# Finding the number of layers that gives HfSeS (P3m1) the wanted electron affinity

For HfSeS (P3m1), I'm looking for the number of layers that gives an electron affinity of 5.04 eV ± 0.01 eV, using rVV10 in Quantum ESPRESSO 7.5. The crystal structures were relaxed with PBE+D3(BJ) beforehand. The runs are limited to the following settings: 1, 2, 3 and 4 layers.

At 4 layers the result is 5.18 eV. The value from the first run is too high, and that run used the end setting of the range. So the only settings worth trying are on the opposite side. With 3 layers the result is 5.16 eV. That moved toward the target but fell short. The next run, at 1 layer, gives 5.04 eV. That meets the target of 5.04 eV: 1 layer gives 5.04 eV, after three runs in total.